# Solution: choosing the biaxial strain in the (100) plane that gives TiO2 (Pnma) its wanted volume per atom

Problem: at which biaxial strain in the (100) plane does the volume per atom of TiO2 (Pnma) reach 11.173 Å³, within 0.020 Å³? Calculations with PBEsol in Quantum ESPRESSO answer this. The setting must be one of -1, 0, +1 and +2 %, as no other runs are possible.

A first calculation at 0 % yields 11.297 Å³. Known from physics: stretching a crystal usually gives it more volume. With the current value too high, the search moves to -1 % and obtains 11.182 Å³. The search therefore ends here, after two runs, with a result close enough to 11.173 Å³.